**Finding the right strain along [001] under uniaxial stress for the transverse strain of BaMoP2O8 (C2/m)**

We looked for the strain along [001] under uniaxial stress that brings the transverse strain of BaMoP2O8 (C2/m) to 0.543 %, with a tolerance of 0.050 %, using MACE-MPA-0 in MACE. Our choice was restricted to the settings we could actually run, which were -2, -1, +1 and +2 %.

At -1 %, the result is 0.250 %. So far the value is too low. We know that a crystal that is stretched in one direction usually shrinks across it, so the next step was -2 %, which gave 0.511 %. That is within the tolerance, so the search stops here.